This brief looks among 11 crystals that contain tantalum for one with a density of 9.077 g/cm³, with a tolerance of 0.300 g/cm³. Runs use PET-MAD-S 1.6 in UPET, one candidate at a time.

Below, I list the known mean atomic mass of every candidate.

| candidate | structure | mean atomic mass (u) |
|---|---|---|
| Zr2TaNb2N5 | R3m | 61.9 |
| HfTa2 | cubic Laves | 180.1 |
| TaSiC2 | P6_3mc | 58.3 |
| TaWSiC | R3m | 101.2 |
| Sc2TaBiN4 | P-6m2 | 67.0 |
| TaWSi | Ima2 | 131.0 |
| TaV6 | I4/mmm | 69.5 |
| TaWN | P3m1 | 126.3 |
| TaZn2 | cubic Laves | 103.9 |
| TaMo2N3 | P6_3/mmc | 69.1 |
| TaNbRu2 | P4mm | 119.0 |

Within crystals that contain tantalum, earlier results link a higher mean atomic mass to a higher density in most cases. I let this steer the search.

I start with TaWSiC, which gives 12.603 g/cm³.

Above the target, so the next candidate should have a lower mean atomic mass. TaSiC2, at 58.3 u, gives 7.887 g/cm³.

A straight line through the last two results puts the target at a mean atomic mass of about 69.1 u. Of those left, TaMo2N3 comes nearest (69.1 u), and it gives 11.173 g/cm³.

Drawing a straight line through the last two points, I expect the target at a mean atomic mass of roughly 62.2 u. I pick Zr2TaNb2N5 (61.9 u) and get 9.036 g/cm³.

This crystal meets the target, which ends the search after four runs.